This part of the work searches over share of S replaced by Se for AlAgS2 (P3m1) until its maximum gap near the Fermi level matches 2.30 eV to within 0.03 eV, using SCAN+rVV10 calculations in VASP. We can carry out the calculations at 0, 5.56, 12.5 and 25 %, and at no other settings.

The first run, at 5.56 %, gives 2.23 eV. Since the value is too low and one run can't show the direction, we checked 12.5 % as well, which gives 2.05 eV. Wrong direction. Switching to the other side, at 0 %, we get 2.31 eV. At 0 % we get 2.31 eV, close enough to 2.30 eV, and the search ends after three runs. An interpolation between the runs puts the setting for exactly 2.30 eV at about 0.70 %.